At what biaxial strain in the (11-20) plane does the density of Sc3Al2N5 (R-3m) reach 4.146 g/cm³, within 0.007 g/cm³? Calculations with SevenNet-0 in SevenNet answer this question. Only the settings -1, 0, +1 and +2 % can be computed.

At 0 %, the calculation yields 4.191 g/cm³. At this stage the value is too high. Because stretching a crystal usually lowers its density, the search moves to +2 %. The result is 4.096 g/cm³. A straight line through the last two runs reaches the target at about +0.9 %. The nearest available setting is +1 %, and it gives 4.144 g/cm³. The result falls within the tolerance around the target. The search is complete after three runs.